Which of 16 crystals of space group C2/m has a Debye temperature of 397.42 K, within 20.00 K? The Debye temperature is calculated with PBEsol in GPAW, one candidate at a time.

The table lists the volume per atom for each candidate, taken from earlier calculations.

| candidate | volume per atom (Å³) |
|---|---|
| LiAsSe2 | 20.53 |
| Mg3BiAs | 24.37 |
| K4AgAuAs2 | 28.74 |
| NbAs2 | 17.70 |
| Al3Cu | 14.83 |
| GeO2 | 9.95 |
| MoSiGe | 14.07 |
| AlGaS3 | 19.14 |
| Nb2O5 | 13.82 |
| SiGePb | 26.79 |
| SiO2 | 8.33 |
| Sr2HfSnO6 | 13.40 |
| AlInCu2O4 | 11.84 |
| TaAsP | 16.74 |
| NaLiS2 | 18.29 |
| Pb6SeS5 | 26.05 |

Within crystals of space group C2/m, volume per atom and Debye temperature mostly move in opposite directions in earlier results, with a larger volume per atom giving a lower Debye temperature. This guides which candidate comes next.

The first candidate is K4AgAuAs2, and its Debye temperature comes out as 177.46 K. The value falls short, so the next candidate has a smaller volume per atom: LiAsSe2 (20.53 Å³), giving 240.07 K. The result is too low. Next is Al3Cu, whose volume per atom is smaller at 14.83 Å³, and it gives 425.32 K. A linear estimate puts the target near a volume per atom of 15.69 Å³, so TaAsP, the nearest remaining at 16.74 Å³, comes next. The result is 433.34 K. The result for TaAsP moved away from the target, against the rule of thumb, so volume per atom is not all that counts. The search goes on. Since the value is too high, NbAs2 follows, with its larger volume per atom of 17.70 Å³. The result is 453.31 K. Against expectation, the value for NbAs2 moves off target. Other factors besides volume per atom play a part, and the search goes on. Since the value is too high, AlGaS3 follows, with its larger volume per atom of 19.14 Å³. The result is 394.44 K. It is therefore the crystal that was sought, and no further candidates need checking.